**Adjustment of pressure for a prescribed Grüneisen parameter of CsCl (CsCl type)**

At which pressure does the Grüneisen parameter of CsCl (CsCl type) reach 1.759, within 0.030? This is determined by calculations with PBEsol in Quantum ESPRESSO. No settings other than 0, 1.5, 3, 4.5 and 6 GPa were considered in the calculations.

The value obtained in the first run, at 6 GPa, is 1.703. The extreme setting used first gave too low a value. Consequently, only the settings on one side were left to be tried, and the run with 3 GPa followed, yielding 1.856.

The target is estimated at about 4.9 GPa by a straight line through the two latest runs. The nearest setting that can be used is 4.5 GPa, and it gives 1.766. This value lies within the tolerance, so the search was concluded after three runs.

In the table below, the runs described above are given in chronological order.

| pressure (GPa) | Grüneisen parameter at 300 K |
|---|---|
| 6 | 1.703 |
| 3 | 1.856 |
| 4.5 | 1.766 |